Among 13 films with (11-20) faces, an electron affinity of 2.85 eV, within 0.08 eV, is sought. Each candidate is calculated in turn with HSE06 in the unnamed code. Geometries come from a prior relaxation with r2SCAN.

Values of the band gap, taken from earlier calculations, are listed for all candidates.

```
candidate	crystal structure	film	band gap (eV)
LiNbO2(11-20)	P6_3/mmc	5.7 Å	0.669
NaCoO2(11-20)	R-3m	10.1 Å	2.528
Si2GeSn(11-20)	R3m	10.3 Å, H-capped	1.642
Ga2In3As3P2(11-20)	R3m	6.2 Å	1.043
AlGa2In2Sb5(11-20)	R3m	6.8 Å	0.639
Sc2BiP(11-20)	P6_3/mmc	5.7 Å	0.349
ScGaCu2O4(11-20)	P-3m1	4.6 Å	2.143
BaHfAs2(11-20)	R-3m	4.0 Å	1.625
AlGa2InSb4(11-20)	R3m	11.0 Å	1.080
Al3InBAs5(11-20)	R3m	3.9 Å	2.145
CaRu2O6(11-20)	P-31m	5.2 Å	0.727
CsCd4P3(11-20)	R-3m	10.9 Å	0.799
CsCrS2(11-20)	R-3m	7.3 Å	1.553
```

The choice is guided by earlier results for films with (11-20) faces: a larger band gap usually comes with a smaller electron affinity.

1. The search starts with AlGa2In2Sb5(11-20), which gives 4.37 eV.
2. Too high. Next is a crystal with a larger band gap: Si2GeSn(11-20), at 1.642 eV. It gives 3.19 eV.
3. The last two results, joined by a straight line, suggest a band gap of about 1.931 eV. The nearest candidate still available is ScGaCu2O4(11-20) at 2.143 eV. It gives 2.80 eV.

This is within the tolerance, and the search stops at this crystal after three runs.